SrTiO3 (cubic perovskite): which shear strain between [110] and [001] gives a maximum zone-centre phonon frequency without LO shift of 539.97 cm⁻¹, to within 0.50 cm⁻¹? Calculations with PBEsol in VASP 6.6.1 should answer this. Possible settings for the runs: 0, +0.75, +1.5 and +2.25 % only.

The first calculation, at 0 %, comes out at 533.38 cm⁻¹.
A value below the target at the end of the range leaves only one direction open. The run with +0.75 % comes next and gives 536.50 cm⁻¹.
The last two runs, joined by a straight line, meet the target at roughly +1.58 %. Using +1.5 %, the nearest available, gives 539.65 cm⁻¹.
The run at +1.5 %, with 539.65 cm⁻¹, is close enough to 539.97 cm⁻¹. Total: three runs.